The question is which biaxial strain in its plane brings the mean nearest-neighbour distance of Sc2GeTe4 (single layer) to 2.8258 Å, within 0.0020 Å. Calculations with rev-vdW-DF2 in Quantum ESPRESSO 7.5 answer it. Runs are possible only at -2.4, -1.2, 0, +1.2 and +2.4 %.

The search starts at +2.4 %. The result is 2.8638 Å. So far the result is too high. Since stretching a crystal usually moves its atoms apart, the next setting is 0 %. It gave 2.8416 Å.

A straight line through the last two results points to roughly −1.7 %. The next run uses −1.2 %, the nearest setting. It yields 2.8308 Å. The last step helped but fell short. At −2.4 %, further along, the result is 2.8203 Å. No available setting hits 2.8258 Å within the tolerance. The target lies between the results for −2.4 % and −1.2 %. The closest is −1.2 %, with 2.8308 Å. Interpolating linearly between −2.4 % and −1.2 % gives about −1.8 %.

The table lists every run described above, in the order made.

```
strain (%)  mean nearest-neighbour distance (Å)
2.4                                      2.8638
0                                        2.8416
−1.2                                     2.8308
−2.4                                     2.8203
```